## Biaxial strain in the (001) plane required for a given volume per atom of Zr2HfN3 (P2/m)

The aim is to find the biaxial strain in the (001) plane at which the volume per atom of Zr2HfN3 (P2/m) reaches 11.98 Å³, within 0.02 Å³. This is determined with PBE calculations in SIESTA. Runs are available at -1.5, -0.75, 0, +0.75 and +1.5 % and at no intermediate or further settings.

A first run at 0 % results in 12.08 Å³. It is known that stretching a crystal usually gives it more volume. With the current value too high, this points to -1.5 % as the next setting. The run gave 11.87 Å³.

Drawing a straight line through the last two points puts the target near -0.71 %. The run at -0.75 %, the nearest available setting, gives 11.97 Å³. This is within the tolerance, so the search ends after three runs.